At which biaxial strain in the (001) plane does the volume per atom of Al6Cu2Ru (I4/mmm) reach 16.25 Å³, within 0.03 Å³? We answer this with PET-OMAD-S calculations in UPET. Keep in mind that runs can be done at -1.5, 0, +1.5 and +3 % and nowhere in between.

Start with 0 %: the result is 15.99 Å³.

So far the result is too low. We know that stretching a crystal usually gives it more volume, so we move to +3 % and get 16.49 Å³.

A straight line through the last two runs reaches the target at about +1.6 %. The nearest available setting is +1.5 %, which gives 16.23 Å³.

This is within the tolerance, so the search stops here.